Locating the pressure that gives Zr2HfTiO8 (Cm) a chosen density

Target: a density of 5.744 g/cm³ for Zr2HfTiO8 (Cm), within 0.020 g/cm³. The setting varied is pressure, and each run uses PBE in VASP. Runs can be performed only at 0, 4, 8 and 12 GPa.

First run: 5.633 g/cm³ at 8 GPa.

So far the value is too low. It is known that pressure raises the density. Accordingly, 12 GPa is tried next and gives 5.745 g/cm³.

The result is close enough to the target, and no further runs are needed.